### Finding a crystal with a given effective hole mass among crystals that contain tin

Task: among 9 crystals that contain tin, find one whose effective hole mass is 1.44 mₑ, within 0.08 mₑ. Candidates are computed one after another. We use revTPSS in VASP. All structures had been relaxed with PBE before this step.

Earlier calculations give the band gap of each candidate. The table lists these values.

| candidate | band gap (eV) |
|---|---|
| GeSnPb2Cl8 (Pm) | 2.976 |
| SiGe2SnO8 (P2/m) | 1.576 |
| Si3SnO8 (Cmmm) | 3.231 |
| Li2SnTeO6 (R3) | 1.915 |
| CaTi2SnO6 (P4/mmm) | 1.624 |
| KSn4P3O12 (R3c) | 3.970 |
| Mg2SiSnAs4 (C2) | 1.058 |
| Si2GeSnO8 (Pm) | 2.158 |
| CaSnSe2 (R-3m) | 1.041 |

We limit the rule to crystals that contain tin. For these, earlier results show that a larger band gap mostly means a larger effective hole mass. The next candidate is chosen accordingly. The search begins with CaTi2SnO6. It gives 0.79 mₑ. The value falls short of the target. We pick a larger band gap. Si2GeSnO8 has 2.158 eV and yields 1.41 mₑ. The result meets 1.44 mₑ. So this crystal is the answer.